# Finding the share of Br replaced by I that gives CsPbBr3 (cubic perovskite) its wanted volume per atom

Which share of Br replaced by I gives CsPbBr3 (cubic perovskite) a volume per atom of 46.892 Å³, within 0.600 Å³, is the question here, and calculations with r2SCAN in VASP settle it. Only the settings 0, 33.3, 66.7 and 100 % enter the calculations, so the answer must come from among them.

We begin at 0 % and obtain 41.998 Å³. Because the opening run already sits at the end of the range and falls short of the target, the search can only continue in one direction. The next run uses 66.7 % and yields 48.037 Å³. The target sits between the values at 0 % and 66.7 %. The intermediate setting 33.3 % gives 45.018 Å³. The neighbouring settings 33.3 % and 66.7 % give results on either side of 46.892 Å³, but neither falls within the tolerance. The closer of the two is 66.7 %, with 48.037 Å³. A straight line between the two results reaches the target at about 54 %.

The runs discussed above appear in order in the following table.

| share replaced (%) | volume per atom (Å³) |
|---|---|
| 0 | 41.998 |
| 66.7 | 48.037 |
| 33.3 | 45.018 |